Looking through films with (010) faces for the right ionisation energy

The question was which of 15 films with (010) faces has an ionisation energy of 7.494 eV, within 0.100 eV. I calculated the ionisation energy one candidate at a time with PBEsol in Quantum ESPRESSO. The table below collects the band gap of the candidates from earlier calculations.

| candidate | crystal structure | film | band gap (eV) |
|---|---|---|---|
| HfTiO4(010) | P2_1/m | 7.7 Å | 3.88 |
| AlInCu2O4(010) | C2/m | 4.6 Å | 0.44 |
| Nb2Te3(010) | C2/m | 3.6 Å | 0.15 |
| LiBO2(010) | P2_1/c | 4.4 Å | 5.37 |
| Nb2O5(010) | Pmmn | 6.4 Å | 1.83 |
| KLaC2O6(010) | Cm | 7.8 Å | 4.23 |
| Si2Ge(010) | Imma | 17.5 Å, H-capped | 0.62 |
| AlGaPN(010) | Cm | 7.0 Å | 0.97 |
| BaSrCuO3(010) | Imm2 | 8.1 Å | 0.72 |
| Si2GeC(010) | Cm | 3.4 Å | 0.83 |
| Sc4InN5(010) | Immm | 9.0 Å | 0.69 |
| Ga3AsPN(010) | Cm | 7.3 Å | 1.51 |
| Al4Ga3In2N9(010) | – | 14 Å, In at the surface | 0.31 |
| Y2Si2O7(010) | P2_1/c | 10.8 Å | 4.19 |
| Mg4ZnO5(010) | Immm | 8.4 Å | 2.81 |

Earlier results for films with (010) faces show that those with a larger band gap mostly have a higher ionisation energy as well, so I used that to guide the choice.

Starting with BaSrCuO3(010), I got an ionisation energy of 3.405 eV. That is too low, so the next candidate needed a larger band gap: LiBO2(010), with 5.37 eV. It gave 7.463 eV. That matches the target of 7.494 eV, so the search among the crystals ended here after two runs.